**Biaxial strain in the (0001) plane as a means to set the minimum direct gap of GaInO3 (R3c)**

The aim here is to find the biaxial strain in the (0001) plane that gives GaInO3 (R3c) a minimum direct gap of 1.166 eV, within 0.020 eV. All runs use PBE, in VASP. The available runs are limited to -1.5, 0, +1.5 and +3 %.

A first run is made at 0 %. The result is 1.518 eV.

This is too high. One run does not show which way to go. So a second run is made at +1.5 %. It gives 1.359 eV.

A linear estimate from the last two runs puts the target near +3.3 %. The closest available setting is +3 %, which gives 1.157 eV.

The target is met at +3 %, with 1.157 eV. In total, three runs were made.